Finding the share of S replaced by Te that sets the lattice parameter c of Cd6SeS5 (Cm)

At which share of S replaced by Te does the lattice parameter c of Cd6SeS5 (Cm) reach 10.63 Å, within 0.05 Å? Calculations with PBEsol in VASP answer this. Only the values 0, 40, 60, 80 and 100 % can be sampled in the calculations.

A first run at 0 % yields 9.89 Å. Run one used the outermost setting, and the value came out too low. The remaining settings are all on one side. The search moved to 60 %. This run gave 10.41 Å. A straight line through the last two runs reaches the target at about 85 %. The nearest available setting is 80 %, which gives 10.60 Å. The result is within the tolerance, so the search stops. In total we made three runs.